Among 11 films that contain nickel, the aim is to find one with a maximum atomic spin moment of 0.968 μB, within 0.100 μB, by calculating the maximum atomic spin moment with PBEsol in VASP for one candidate after another. Structural relaxation preceded these calculations and was done with PBE.

Listed below is the density of states near the Fermi level of each candidate, taken from earlier calculations.

```
candidate       crystal structure                     film  DOS within 0.2 eV of the Fermi level (states/eV per atom)
Ni6PtGe(111)                    –   8 Å, Ge at the surface                                                        1.6
BeFeNi2(110)               P4/mmm                    7.2 Å                                                        0.8
FeNi(010)                  P4/mmm                    7.2 Å                                                        1.3
Fe3CoNiPd(010)               Amm2                    3.7 Å                                                        1.1
MnAl2Ni(110)               P4/mmm                    7.9 Å                                                        0.5
NiRh2(001)                      –  12 Å, Ni at the surface                                                        1.7
NiPd(11-20)                  R-3m                    5.4 Å                                                        1.8
MnNi2Ge2(001)                Cmcm                    9.9 Å                                                        0.6
CrNiTe2(11-20)              P-3m1                    8.0 Å                                                        0.8
NiPt2Mo(100)                    –   9 Å, Ni at the surface                                                        1.2
MnFe2Ni(110)                 Pmmm                    4.1 Å                                                        1.1
```

Among films that contain nickel, a higher density of states near the Fermi level has mostly gone with a smaller maximum atomic spin moment in earlier results, and this guides the search. The first candidate is Fe3CoNiPd(010), and its maximum atomic spin moment comes out as 2.996 μB. Since the result is too high, the next candidate has a higher density of states near the Fermi level. This is NiPd(11-20), at 1.8 states/eV per atom, and it gives 0.937 μB. Since this is within the tolerance of the target value, this crystal is the one that was looked for, found after two runs.